# Screening crystals of space group R3 for mean nearest-neighbour distance

To find which of 12 crystals of space group R3 has a mean nearest-neighbour distance of 2.015 Å within 0.030 Å, candidates are calculated singly with PBE in Quantum ESPRESSO. The table lists the known mean atomic mass of every candidate.

| candidate | mean atomic mass (u) |
|---|---|
| Ge3Sn3As8 | 84 |
| Li2WSnO6 | 41 |
| InFe2BiO6 | 53 |
| Al2RuBiO6 | 46 |
| LaAl3O6 | 32 |
| GaIn2BiSe6 | 98 |
| Ti2ZnNiO6 | 32 |
| AlGa6Sb7 | 93 |
| Al5Cu5Ru2 | 55 |
| CoCuGe2O6 | 36 |
| LuAlGa2Se6 | 82 |
| LiNbWO6 | 42 |

For crystals of space group R3, earlier results link the mean atomic mass to the mean nearest-neighbour distance: where the mean atomic mass is higher, the mean nearest-neighbour distance is mostly larger. The choice of candidates follows this. For CoCuGe2O6, the first candidate, the mean nearest-neighbour distance comes out as 1.921 Å. Since the value is below the target, LiNbWO6 is chosen for its higher mean atomic mass of 42 u. Its result is 1.880 Å. With LiNbWO6, the result moves the wrong way despite the rule of thumb, so the mean atomic mass does not explain everything. The search proceeds. Since the value is below the target, InFe2BiO6 is chosen for its higher mean atomic mass of 53 u. Its result is 2.025 Å. This is the crystal sought. The search took three runs.